At what thickness of a film with (11-20) faces does the density of states near the Fermi level of TiP (P6_3/mmc) reach 0.676 states/eV per atom, within 0.004 states/eV per atom? We answer this with PBEsol calculations in Quantum ESPRESSO. The settings open to us are limited to 3.5, 5.2, 6.9 and 8.6 Å.

The first run, at 3.5 Å, gives 0.578 states/eV per atom. The opening run used the end setting and fell short. Only one side of the range is left to try, so the next run uses 5.2 Å, giving 0.592 states/eV per atom. The change was in the right direction but too small, so the next run is at 8.6 Å, giving 0.685 states/eV per atom. Since 5.2 Å and 8.6 Å bracket the target, the next run is at 6.9 Å, which gives 0.674 states/eV per atom. That meets the tolerance, and the search finishes after four runs.